# Search over thickness of a film with (10-10) faces for a prescribed ionisation energy of CsTlI2 (P-3m1)

To identify the thickness of a film with (10-10) faces giving an ionisation energy of 5.93 eV (tolerance 0.01 eV) for CsTlI2 (P-3m1), we performed HSE06@PBE calculations in GPAW 26.7.0 at several settings. The crystal structures had previously been relaxed with PBE. Runs are available at 4.5, 9, 13.5 and 18 Å and at no other settings.

Starting at 18 Å, we obtain 6.07 eV. Since the first run was made at an extreme setting and the value obtained was too high, the remaining settings all lie on one side. Of these, 13.5 Å is the next, and it gives 6.06 eV. This moves towards the target but does not reach it. Continuing in the same direction to 9 Å yields 6.05 eV. The previous step fell short of the target while moving the right way. The next setting, 4.5 Å, gives 5.93 eV. As this falls within the tolerance, the search stops, having taken four runs in total.